This search fixes the share of Te replaced by Se for which FeTe2 (Pnnm) reaches a formation energy of -0.298 eV/atom, give or take 0.010 eV/atom. Calculations: r2SCAN, the unnamed code. We can run the calculations only at 0, 25, 50, 75 and 100 %.

First run at 75 %: -0.210 eV/atom.

The result lies above the target. To find out which way to go, we run at 25 % and get -0.093 eV/atom.

The last step goes the wrong way. We switch to 100 %, on the other side, and get -0.301 eV/atom.

The result falls within the tolerance, and the search ends.